A search of crystals that contain silicon for a given maximum zone-centre phonon frequency without LO shift

We look for a maximum zone-centre phonon frequency without LO shift of 770 cm⁻¹, within 20 cm⁻¹, among 13 crystals that contain silicon. Each candidate gets its own PET-MAD-S 1.6 calculation in UPET 0.3.1. For each candidate, the bulk modulus is known from earlier calculations. The table shows these values.

| candidate | structure | bulk modulus (GPa) |
|---|---|---|
| TiSi4GeN8 | Pm | 207 |
| MoSiC2 | R3m | 213 |
| VSiC2 | P6_3mc | 218 |
| Si4GeSn3 | R3m | 60 |
| ZrHfSiN | R3m | 163 |
| Ga3Ir4Si | Im-3m | 204 |
| TiSiN2 | R-3m | 258 |
| Si12GeSn | R3m | 81 |
| Si4Ge7Sn | P3m1 | 68 |
| Li2CdSiSe4 | I-4 | 35 |
| Ti3VSi8 | Amm2 | 135 |
| Si5Ge7 | Pm | 74 |
| Nb4Si2CN | P-3m1 | 209 |

Among crystals that contain silicon, those with a higher bulk modulus mostly have a higher maximum zone-centre phonon frequency without LO shift. We use this trend to choose the next candidate. Si5Ge7 is calculated first and gives 485 cm⁻¹. This is too low. The next candidate should have a higher bulk modulus. ZrHfSiN, at 163 GPa, gives 519 cm⁻¹. Since the result is too low, the next choice is TiSiN2, with a higher bulk modulus of 258 GPa. The calculation gives 780 cm⁻¹. Its result meets the target of 770 cm⁻¹. This crystal is the answer.